### Band gap among crystals of space group C2/c

Which of 10 crystals of space group C2/c has a band gap of 4.20 eV, within a tolerance of 0.20 eV? To answer this, the band gap is computed for each candidate in turn with PBE in VASP.

Earlier calculations provide the mean nearest-neighbour distance of each candidate, as listed in the following table.

```
candidate	mean nearest-neighbour distance (Å)
Ca3Ga2N4	2.13
ZnNiSi2O6	1.71
KCoS2	2.45
Ta3NbC4	2.23
LiTaO3	1.97
Li5TiP3	2.45
Li5HfP3	2.53
KNiS2	2.44
MgP2O6	1.58
Li5ZrP3	2.54
```

Among crystals of space group C2/c, previous calculations indicate that a larger mean nearest-neighbour distance generally accompanies a smaller band gap. The search is directed accordingly.

1. The first calculation concerns Li5HfP3 and yields a band gap of 1.05 eV.
2. The value lies below the target. The next candidate is therefore LiTaO3, with a smaller mean nearest-neighbour distance of 1.97 Å, and its calculation yields 4.17 eV.

The result matches the target of 4.20 eV, so this crystal is the one sought, found after two runs.